This search asks which of 10 crystals of two elements has a basal-plane phonon-limited resistivity at 300 K of 35.6 μΩ cm to within 0.4 μΩ cm. Candidates are calculated one by one with r2SCAN, using the unnamed code.

Earlier calculations give the Fermi velocity for every candidate, as listed here.

```
candidate         mean Fermi velocity (×10⁵ m/s)
Pt3Re (I4/mmm)                               5.5
Ta3Mo (P4/mmm)                               5.6
AuSn (NiAs type)                            11.9
CdPd (WC type)                               8.7
TiAl (P4/mmm)                                4.1
AlNi (WC type)                               6.5
CuAg (WC type)                              11.6
AuPt3 (I4/mmm)                               3.2
VMo2 (I4/mmm)                                7.1
VP (NiAs type)                               2.4
```

Among crystals of two elements, a higher Fermi velocity has in earlier results mostly gone with a lower basal-plane phonon-limited resistivity at 300 K, and we use this to pick the next candidate.

The search begins with AuPt3. Its calculated basal-plane phonon-limited resistivity at 300 K is 13.7 μΩ cm. Since the value is too low, we move to VP, which has a lower Fermi velocity (2.4 ×10⁵ m/s). The result is 35.8 μΩ cm. So this is the crystal that matches the target of 35.6 μΩ cm, and the search ends.